### ZnGa4CdO8 (F-43m): the biaxial strain in the (001) plane at which a target mean nearest-neighbour distance is reached

The question is at which biaxial strain in the (001) plane the mean nearest-neighbour distance of ZnGa4CdO8 (F-43m) reaches 1.982 Å, within 0.002 Å. It is answered by PBEsol calculations in VASP 6.6.1. No settings other than -4.5, -3, -1.5 and 0 % are accessible for the runs.

The first run is made at 0 %, and 2.005 Å is obtained. It is known that stretching a crystal usually moves its atoms apart. With the current value too high, the search was therefore moved to -3 %, which gave 1.981 Å. Since the tolerance is satisfied, the search stops at this point, after two runs.